## Picking out one of the crystals of three elements by its maximum zone-centre phonon frequency without LO shift

Which of these 11 crystals of three elements has a maximum zone-centre phonon frequency without LO shift of 315 cm⁻¹, within 10 cm⁻¹? I calculated the maximum zone-centre phonon frequency without LO shift one candidate at a time with GFN1-xTB in tblite.

Earlier calculations give the mean nearest-neighbour distance of every candidate, listed below.

```json
[
  {"candidate": "Ga7SbAs6", "structure": "I-4m2", "mean nearest-neighbour distance (Å)": 2.51},
  {"candidate": "V3WC4", "structure": "P-3m1", "mean nearest-neighbour distance (Å)": 2.09},
  {"candidate": "Si3Ge2Sn", "structure": "Imm2", "mean nearest-neighbour distance (Å)": 2.46},
  {"candidate": "In7P6N", "structure": "Imm2", "mean nearest-neighbour distance (Å)": 2.49},
  {"candidate": "Si9GeSn6", "structure": "R3m", "mean nearest-neighbour distance (Å)": 2.48},
  {"candidate": "SiGe10Sn", "structure": "Pm", "mean nearest-neighbour distance (Å)": 2.49},
  {"candidate": "Ti4CN3", "structure": "Pm-3m", "mean nearest-neighbour distance (Å)": 2.11},
  {"candidate": "In7AsP6", "structure": "Imm2", "mean nearest-neighbour distance (Å)": 2.59},
  {"candidate": "Ge3Sn4Pb", "structure": "Pm", "mean nearest-neighbour distance (Å)": 2.59},
  {"candidate": "B4AsP3", "structure": "R3m", "mean nearest-neighbour distance (Å)": 1.99},
  {"candidate": "In4AsP3", "structure": "Amm2", "mean nearest-neighbour distance (Å)": 2.59}
]
```

Among crystals of three elements, a larger mean nearest-neighbour distance has mostly gone with a lower maximum zone-centre phonon frequency without LO shift in earlier results, so the search uses that as a guide.

First candidate: Ga7SbAs6. Its maximum zone-centre phonon frequency without LO shift comes out at 244 cm⁻¹. That's too low, so next is a crystal with a smaller mean nearest-neighbour distance: Si3Ge2Sn, at 2.46 Å. It gives 418 cm⁻¹. Too high. Going to a larger mean nearest-neighbour distance, I picked SiGe10Sn (2.49 Å), which gives 318 cm⁻¹. So this crystal is the one, and no further candidates need checking.